We look for the strain along [100] under uniaxial stress that gives MnCoSb4 (P2/m) a mean nearest-neighbour distance of 2.538 Å, within 0.001 Å. Each run is a PBEsol calculation in VASP. Runs were possible at a fixed set of settings only. These were -2, -1, 0, +1 and +2 %.

The search begins at 0 %, with a result of 2.534 Å. It is known that stretching a crystal usually moves its atoms apart. With the value too low, the search turns to +2 %. The result there is 2.542 Å. A linear estimate puts the target at roughly +1.0 %. We try +1 %, the nearest setting, and get 2.538 Å. That is within the tolerance, and the search ends.